**Screening crystals that contain antimony for a target longitudinal speed of sound**

Calculations with SevenNet-0 in SevenNet were made, one candidate at a time, to find which of 10 crystals that contain antimony reached a longitudinal speed of sound of 4.9 km/s, within 0.1 km/s.

Each candidate's mean atomic mass was available in advance and is shown in the table below.

```
candidate           mean atomic mass (u)
Li2TaSbO6 (R3)                     41.26
Ga3InSb2As2 (Cmm2)                 89.67
Ca4BiSbO (Cmcm)                    72.44
AlGaInSb3 (Cm)                     96.13
Al2Ga3Sb4As (Cm)                   82.51
Sn4BiSb3O14 (R-3m)                 57.87
Al3SbAs2 (P3m1)                    58.76
Ga2SbP (P-4m2)                     73.05
AlGa3InSb5 (Imm2)                  95.98
Al4BSb2As3 (Imm2)                  58.70
```

Earlier results for crystals that contain antimony showed that those with a higher mean atomic mass mostly had a lower longitudinal speed of sound, and this guided the choice of candidates.

First, Sn4BiSb3O14 was calculated, with a result of 5.9 km/s.

The result was too high. A candidate with a higher mean atomic mass was therefore chosen, Ga2SbP at 73.05 u, and it gave 4.0 km/s.

A linear estimate from the last two results put the target near a mean atomic mass of 65.86 u. The closest remaining candidate was Ca4BiSbO (72.44 u), which gave 3.9 km/s.

The result for Ca4BiSbO moved away from the target, against the rule of thumb, which showed that the mean atomic mass was not all that mattered. The search was continued. To bring the value up, the search moved to a lower mean atomic mass: Al4BSb2As3, with 58.70 u, gave 5.1 km/s.

A straight line through the last two results placed the target at a mean atomic mass of about 60.99 u. Of the remaining candidates, Al3SbAs2 came nearest, with 58.76 u, and gave 4.9 km/s.

With this result the crystal being looked for had been found, after five runs.